This section searches for the biaxial strain in the (001) plane that gives Zn4HgTeSe4 (Imm2) a mean nearest-neighbour distance of 2.5575 Å, with a tolerance of 0.0020 Å. All runs use PBE, as implemented in VASP. Calculations are available only at -2.4, -1.2, 0, +1.2 and +2.4 %.

We start at −2.4 %, which gives 2.5198 Å.
It is known that stretching a crystal usually moves its atoms apart. With the value so far too low, the search moves to 0 %, which yields 2.5377 Å.
Drawing a straight line through the last two results gives about +2.7 % for the target. We use +2.4 %, the nearest available setting, and obtain 2.5562 Å.
With this result inside the tolerance, the search is complete after three runs.